# Target minimum direct gap in crystals that contain zinc

The question is which of 13 crystals that contain zinc reaches a minimum direct gap of 1.88 eV, with a tolerance of 0.07 eV. Candidates are calculated individually with PBEsol in Quantum ESPRESSO 7.5.

The formation energy of each candidate is known from earlier calculations and is listed below.

```
candidate   structure  formation energy (eV/atom)
Cs6ZnSnS6          Cm                       -1.09
ZnCd2S3          P3m1                       -0.67
Zn4S3O           P3m1                       -0.89
ZnGeO3            R-3                       -1.66
Zn4CdSe3S2        R3m                       -0.68
Li2ZnO2         P-3m1                       -1.68
ZnCdGe4O10       Amm2                       -1.54
MgZnO2           Ima2                       -2.06
Mg3ZnSi4P8         P1                       -0.38
MgZnO2          P-6m2                       -2.07
MgZnO2             C2                       -2.06
MgZn3O4          Imm2                       -1.74
ZnHgS2            R3m                       -0.47
```

The candidates are crystals that contain zinc. For such crystals that contain zinc, earlier results link a higher formation energy with a smaller minimum direct gap in most cases. The choice relies on this link. ZnCd2S3 is calculated first and gives 1.12 eV. The result is too low, so the next candidate has a lower formation energy: Cs6ZnSnS6, at -1.09 eV/atom. It gives 1.94 eV. This crystal meets the target, which ends the search.